## In search of the right pressure: the lattice parameter c of WMoO6 (Imma)

Calculations with PET-OMAD-S, performed in UPET, are used to locate the pressure at which WMoO6 (Imma) has a lattice parameter c of 7.842 Å, within 0.007 Å. Within this study, a crystal can be computed at 0, 1.5, 3 and 4.5 GPa only.

Starting at 1.5 GPa gives a value of 7.886 Å. It is well established that pressure usually shortens the lattice parameters. As the current result was too high, the setting 4.5 GPa was the sensible next choice, and it returned 7.802 Å.

A straight line through the previous two results meets the target at approximately 3.1 GPa. Running at the nearest available setting, 3 GPa, gives 7.840 Å. With this result inside the tolerance, the search is complete after three runs.